At what biaxial strain in the (001) plane does the mean nearest-neighbour distance of Ta3N5 (Cmcm) reach 1.9754 Å within 0.0020 Å? Runs with PET-MAD-S 1.6+D3(BJ) in UPET settle this. Calculations are available only at -3, -2, -1 and 0 %, so the answer must be chosen from these settings.

At 0 %, the starting point, the result is 1.9864 Å. It is known that stretching a crystal usually moves its atoms apart. The present value is too high, so the search moves to -1 % and obtains 1.9748 Å. This agrees with the target of 1.9754 Å within the tolerance, so the search ends after two runs. An interpolation between runs gives about -0.95 % as the setting for exactly 1.9754 Å.